Runs with WC in SIESTA 5.4.2 are used to determine the biaxial strain in the (010) plane at which MgCd5S6 (Cm) has a volume per atom of 24.31 Å³, within 0.04 Å³. Results can only be obtained for -3.6, -2.4, -1.2 and 0 %.

At 0 %, the first calculation gives 24.60 Å³. At this stage the result is too high. It is known that stretching a crystal usually gives it more volume, so the search moved to -2.4 %, which gave 24.06 Å³. On a linear estimate from the two latest runs, the target lies near -1.3 %. The nearest setting is -1.2 %, giving 24.33 Å³. This lies within the tolerance, so the search ends here.